**Searching crystals of four elements for a target minimum direct gap**

One at a time, 8 crystals of four elements are calculated with vdW-DF in SIESTA until one shows a minimum direct gap of 1.165 eV, within 0.060 eV. Structural relaxation preceded these calculations and was done with r2SCAN+D3(BJ). The table below lists the mean atomic mass, already known, for each candidate.

\begin{tabular}{lrr}
\hline
candidate & structure & mean atomic mass (u) \\
\hline
H5C5N3O & P-1 & 8.8 \\
Hf2TiSe3S3 & Cm & 82.0 \\
GaBAsN & Amm2 & 42.4 \\
InBAsN & Amm2 & 53.6 \\
WMo3Se4S4 & R3m & 76.3 \\
AlBAsN & Amm2 & 31.7 \\
SrBiS2F & P4/nmm & 75.9 \\
PtSnSe2S2 & P2/m & 89.3 \\
\hline
\end{tabular}

The choice is guided by earlier results for crystals of four elements: in these, a higher mean atomic mass mostly comes with a smaller minimum direct gap.

1. First comes GaBAsN, with a minimum direct gap of 1.897 eV.
2. Too high a result calls for a higher mean atomic mass, and SrBiS2F, with 75.9 u, gives 0.844 eV.
3. Next, because the value is too low, comes InBAsN, whose mean atomic mass of 53.6 u is lower. Its result is 1.158 eV.

Since this is within the tolerance of the target value, this crystal is the one that was looked for, found after three runs.